# Search for the biaxial strain in its plane that gives SiGe2P3 (single layer) the wanted band gap

Using CP2K 2026.2 with PBE+D3(BJ), a series of runs for SiGe2P3 (single layer) was made to locate the biaxial strain in its plane that gives a band gap of 1.58 eV to within 0.03 eV. Before these calculations, the structures had been relaxed with PBE. Only the settings 0, +1.5, +3 and +4.5 % were accessible in the calculations.

The first run, at 0 %, gives 1.75 eV. At the outermost setting the value already exceeded the target, which leaves settings on one side only. Of these, +1.5 % is run next, with a result of 1.56 eV. This lies within the tolerance, so the search ends here. To obtain 1.58 eV exactly, interpolation between the runs suggests a setting of about +1.34 %.